**Screening bulk moduli of crystals that contain magnesium**

Search among 14 crystals that contain magnesium for one with a bulk modulus of 141.8 GPa, with a tolerance of 4.0 GPa. The bulk modulus of each candidate is calculated in turn, with SevenNet-l3i5 in SevenNet. The table below collects the formation energy of each candidate, known from previous calculations.

```
candidate              formation energy (eV/atom)
CaMgGe (half-Heusler)                       -0.50
MgZnCdCuO4 (Pm)                             -1.31
Mg3AsP (Pmm2)                               -0.58
MgSc4ZnO8 (F-43m)                           -3.09
MgZnO2 (R3m)                                -2.02
Mg3ZnF8 (Immm)                              -3.27
Mg2ZnCdO4 (Pm)                              -1.90
MgAlSi (P4/nmm)                             -0.01
Mg2Hg3O5 (Imm2)                             -1.12
Mg2Hf3O8 (P6_3mc)                           -3.21
MgSc3O (Pm-3m)                              -1.35
SrMg2N2 (P4mm)                              -0.62
Mg6SeSO4 (P-3m1)                            -1.96
Mg3ZnSi4N8 (R-3m)                           -0.79
```

Earlier results for crystals that contain magnesium show that those with a higher formation energy mostly have a lower bulk modulus. This guides the choice among the candidates.

First candidate: MgSc3O, with a bulk modulus of 101.0 GPa.

Too low. Next is Mg6SeSO4, which has a lower formation energy (-1.96 eV/atom), giving 117.6 GPa.

A linear estimate from the last two results places the target near a formation energy of -2.85 eV/atom. The closest remaining candidate is MgSc4ZnO8 (-3.09 eV/atom), which gives 141.0 GPa.

That matches the target within tolerance, and the search ends with this crystal.